## Finding the share of K replaced by Li that gives KI (rock salt) a chosen Poisson's ratio

The task is to find the share of K replaced by Li at which KI (rock salt) has a Poisson's ratio of 0.2300. A result within 0.0030 counts. We use PBEsol in Quantum ESPRESSO 7.5. Keep in mind that we cannot pick any setting we like. Runs exist for 0, 25, 75 and 100 % and nothing else.

First try: 75 %. This gives 0.2640. That is too high. One run does not tell us which way to go. So we make a second run, at 100 %. It gives 0.2287. That is within the tolerance, so the search ends. Between the runs, interpolation places exactly 0.2300 near 99.1 %.